Which of 10 crystals that contain hafnium has a formation energy of −0.40 eV/atom, within 0.10 eV/atom? To answer this, the formation energy is calculated candidate by candidate at the PBEsol level using GPAW 26.7.0.

The candidates are listed below together with their volume per atom, as obtained in earlier calculations.

| candidate | structure | volume per atom (Å³) |
|---|---|---|
| ZrHfSe4 | P-4m2 | 23.07 |
| Hf3TiAl2C2 | P3m1 | 15.72 |
| HfTiO4 | I-4m2 | 12.70 |
| Zr2HfSiO8 | Immm | 11.38 |
| HfTiSi2O8 | I-4m2 | 10.34 |
| HfGeO3 | Amm2 | 13.81 |
| HfTa2Ge6 | C222 | 16.24 |
| ZrHfCo4Si4 | Cmmm | 13.14 |
| HfNi | Cmcm | 15.75 |
| HfRuPb2O6 | Fm-3m | 12.97 |

For crystals that contain hafnium, earlier data suggest that the formation energy is mostly higher where the volume per atom is larger, which is used to direct the search. For the first candidate, HfGeO3, the calculated formation energy is −2.41 eV/atom. Since the result lies below the target, the next candidate should have a larger volume per atom. The choice is HfTa2Ge6 (16.24 Å³), giving −0.41 eV/atom. This crystal therefore meets the criterion of −0.40 eV/atom, and the search concludes after two runs.